Let us find the thickness of a hydrogen-capped film with (100) faces at which SiGe (Pnma) reaches an ionisation energy of 4.428 eV, to within 0.008 eV. We try settings one at a time, calculating each with GPAW at the r2SCAN level. All crystal structures were first relaxed with PBE, and the calculations were then done on those structures. The available settings are limited to 9.8, 13.1, 16.3 and 19.6 Å.

At 9.8 Å, the first calculation gives 4.589 eV. We began at one end of the range and got a value above the target. The search can only continue in one direction now. Trying 13.1 Å gives 4.507 eV.

That step helped but fell short. Going on to 19.6 Å gives 4.427 eV. The result falls within the tolerance, so the search is finished after three runs.